This search looks for the pressure that gives Zr2HfO6 (P-3m1) a band gap of 3.435 eV, within 0.004 eV. Each run is a calculation with optB86b-vdW in VASP. Before these calculations, the structures had already been relaxed with PBE. Runs were possible at a fixed set of values, namely 0, 2, 4 and 8 GPa.

The first run, at 0 GPa, gives 3.387 eV. The first run sat at one end of the range of settings, and its result came out too low. That leaves settings on one side only. The next run, at 2 GPa, gives 3.410 eV. Drawing a straight line through the last two results points to about 4.2 GPa. The closest setting we can use is 4 GPa. It gives 3.433 eV. That counts as a match for 3.435 eV. The search stops after three runs.